The goal is a density of 7.07 g/cm³ for CdCo2O3 (C2/m), give or take 0.01 g/cm³. The question is what biaxial strain in the (001) plane gets there. We use PBE calculations in Quantum ESPRESSO 7.5 to find out. Runs were possible at a fixed set of settings only. These were -1, 0, +1 and +2 %.

We start at 0 %. The result is 7.19 g/cm³.

The search tries +2 % next and gets 7.07 g/cm³. The reason for this choice is simple. The value was too high, and stretching a crystal usually lowers its density. This is close enough to the target of 7.07 g/cm³. The search stops after two runs.